Which of 8 crystals that contain hafnium has a mean nearest-neighbour distance of 2.1445 Å (tolerance 0.0200 Å)? Candidates are evaluated sequentially with SOGGA11 in VASP.

The candidates and their known mean atomic mass:

```json
[
  {"candidate": "Hf3P4", "structure": "C2/m", "mean atomic mass (u)": 94},
  {"candidate": "HfN", "structure": "NiAs type", "mean atomic mass (u)": 96},
  {"candidate": "HfN", "structure": "rock salt", "mean atomic mass (u)": 96},
  {"candidate": "Hf3SnO8", "structure": "P2", "mean atomic mass (u)": 65},
  {"candidate": "HfWSiC", "structure": "R3m", "mean atomic mass (u)": 101},
  {"candidate": "Hf3As4", "structure": "C2/m", "mean atomic mass (u)": 119},
  {"candidate": "Hf3N4", "structure": "C2/m", "mean atomic mass (u)": 84},
  {"candidate": "Hf3SnS8", "structure": "P2", "mean atomic mass (u)": 76}
]
```

Candidates are ordered using a trend found earlier for crystals that contain hafnium, in which a higher mean atomic mass mostly goes with a larger mean nearest-neighbour distance. The first calculation, for Hf3As4, yields 2.6800 Å. The next candidate, Hf3N4, has a lower mean atomic mass of 84 u, chosen because the last result was too high. Its result is 2.1584 Å. This crystal is therefore identified as the one sought, and no further candidates are examined.